### Picking a crystal with a set minimum direct gap from crystals that contain sulfur

Here the task is to pick, out of 8 crystals that contain sulfur, one whose minimum direct gap is 5.9 eV, within 0.1 eV. Each candidate is run separately with LC-ωPBE in VASP 6.6.1. All calculations start from structures already relaxed with r2SCAN.

Below is the mean atomic mass of each candidate, which is known in advance.

```
candidate   structure  mean atomic mass (u)
Zr2Hf2SeS7         Cm                    70
Zr2Sn2SeS7         Cm                    60
SnS              Pnma                    75
Zn2TeS            R3m                    73
Mg2TeS           R-3m                    52
Cd2TeS            R3m                    96
SiS2            I-42d                    31
Ca2TeS           R-3m                    60
```

Going by earlier results for crystals that contain sulfur, those with a higher mean atomic mass mostly have a smaller minimum direct gap. This guides which one to try. A first run on Cd2TeS yields 5.4 eV. With the last result too low, SnS follows (mean atomic mass 75 u, which is lower), and it gives 5.9 eV. This crystal matches 5.9 eV within tolerance, which ends the search.